The question is at which biaxial strain in the (0001) plane the in-plane stress of Mg (hcp) reaches 2.078 GPa, within 0.200 GPa. We answer it with r2SCAN calculations in the unnamed code. Any run has to use one of -3, -1.5, +1.5 and +3 %. Settings in between are not available.

Run one, at −1.5 %: −1.247 GPa.

The value so far is too low. Since more stretching needs more tensile stress, the next setting to try is +1.5 %, and it gives 1.245 GPa.

A linear estimate through the last two runs points to about +2.5 %. We run the nearest setting, +3 %, and obtain 2.055 GPa.

This is close enough to 2.078 GPa, within the tolerance. The search ends after three runs.